At which biaxial strain in the (001) plane does the maximum zone-centre phonon frequency without LO shift of NaSb (P4/mmm) reach 178.28 cm⁻¹? A deviation of 0.80 cm⁻¹ is allowed. The runs use PBEsol in SIESTA. The settings at which a calculation may be performed are restricted to -1, 0, +1 and +2 %.

At 0 %, the first run yields 182.23 cm⁻¹. Too high so far. One point cannot show the trend. The next run is at -1 %, and it gives 184.21 cm⁻¹.

Draw a straight line through the last two results. It meets the target near +2.0 %. The closest setting is +2 %, which gives 175.87 cm⁻¹. The last two runs give a straight line. That line hits the target at roughly +1.1 %. So the next run is at +1 %. It yields 179.76 cm⁻¹. No setting meets the target of 178.28 cm⁻¹. The target lies between the results for +1 % and +2 %. These two settings are neighbours. Neither result is within the tolerance. The closest is +1 %, at 179.76 cm⁻¹. A straight line between the two results reaches 178.28 cm⁻¹ at about +1.4 %.